**Adjustment of thickness of a film with (0001) faces to reach a specified mean nearest-neighbour distance for Al2O3 (R-3c)**

A target mean nearest-neighbour distance of 1.7854 Å for Al2O3 (R-3c), within 0.0030 Å, is approached by varying the thickness of a film with (0001) faces, with each run computed using SevenNet-0+D3(BJ) in SevenNet. Runs could be performed at 4.3, 6.5, 8.7 and 10.8 Å only.

An initial run at 8.7 Å yields 1.7969 Å.

The result is too high. Since a single run does not indicate which direction to take, a further calculation at 10.8 Å is made, yielding 1.8091 Å.

The last step went in the wrong direction, so 6.5 Å, on the other side, is tried next, giving 1.7843 Å.

With this value, the target of 1.7854 Å is reached within the tolerance after three runs, and the search was stopped.

Every run is reported in the table below in the order in which it was made.

```
thickness (Å)  mean nearest-neighbour distance (Å)
8.7                                         1.7969
10.8                                        1.8091
6.5                                         1.7843
```